**Finding the biaxial strain in the (11-20) plane that gives GaN (wurtzite) a chosen minimum direct gap**

The target is a minimum direct gap of 1.91 eV for GaN (wurtzite), within 0.03 eV, and the variable to adjust is the biaxial strain in the (11-20) plane. Each run was a calculation with PBE in Quantum ESPRESSO 7.5. Prior to the calculations reported here, each structure was relaxed with LDA. Only a fixed set of settings was available for the calculations, namely 0, +1.2, +2.4 and +3.6 %, so the answer has to be one of these.

The search began with a run at 0 %, giving 2.14 eV.

The first run used the setting at one end of the available range, and the value it gave was too high. This meant that only the settings on one side of it were left to try, so the next run used +1.2 %, which gave 1.93 eV.

This is close enough to 1.91 eV to meet the tolerance, and so the search ended.